Which strain along [001] under uniaxial stress gives Sc3InN4 (P4/mmm) the wanted volume per atom

For Sc3InN4 (P4/mmm), the strain along [001] under uniaxial stress that gives a volume per atom of 11.822 Å³, within 0.005 Å³, is sought here with r2SCAN in VASP. The accessible settings are limited to 0, +0.5, +1 and +1.5 %, and no intermediate values can be run.

A first run at +1 % yields 11.856 Å³.

At this stage the value is too high. Given that stretching a crystal usually gives it more volume, +0.5 % is the setting to try next, and it gives 11.825 Å³. That result lies within the tolerance, so the search stops here after two runs.